**Dependence of the band gap of Sn3N4 (I-43d) on share of Sn replaced by Ge**

The aim was to find the share of Sn replaced by Ge that brings the band gap of Sn3N4 (I-43d) to 2.4 eV, within 0.1 eV. The calculations used HSE06@PBE in GPAW. The geometries come from an earlier relaxation with PBEsol. The calculations are limited to 0, 33.3, 66.7, 83.3 and 100 %.

The first run, at 83.3 %, gave 2.7 eV.

The result exceeded the target. A second run at 33.3 % was needed to see which way to move, and it gave 1.7 eV.

The last two runs define a straight line that meets the target at roughly 68 %. The nearest setting we could use was 66.7 %, and it gave 2.4 eV.

This lies within the tolerance of the target value. No further runs are needed.